We want to find the share of Ag replaced by Cu at which CoAg (WC type) has a lattice parameter a of 2.644 Å, give or take 0.010 Å. To get there, we run LDA in GPAW 26.7.0. Keep in mind that the choices are 0, 25, 50, 75 and 100 %. We can't do a run at any other setting.

We start at 50 % and get 2.548 Å.
We're under the target. To see which way things go, we try 0 %, and that gives 2.639 Å.
That's within the tolerance of the target, so we can stop here.